**Locating the strain along [001] under uniaxial stress at which SiO2 (P4_12_12) attains a given volume per atom**

Calculations with PET-OMat-S in UPET are used to locate the strain along [001] under uniaxial stress at which the volume per atom of SiO2 (P4_12_12) reaches 15.869 Å³ to within 0.030 Å³. Runs are limited to 0, +1, +2 and +3 %, and no intermediate settings are available.

We begin at 0 %, which gives 15.300 Å³. So far the value is too low. It is known that stretching a crystal usually gives it more volume. The search therefore moves to +2 %, which gives 15.655 Å³. The last two results define a straight line that meets the target at about +3.2 %. At +3 %, the nearest setting available, the value is 15.853 Å³. With this, the target of 15.869 Å³ is met within the tolerance, and the search stops here.

The table below gives the complete set of runs described here, in chronological order.

```json
[
  {"strain (%)": 0, "volume per atom (Å³)": 15.300},
  {"strain (%)": 2, "volume per atom (Å³)": 15.655},
  {"strain (%)": 3, "volume per atom (Å³)": 15.853}
]
```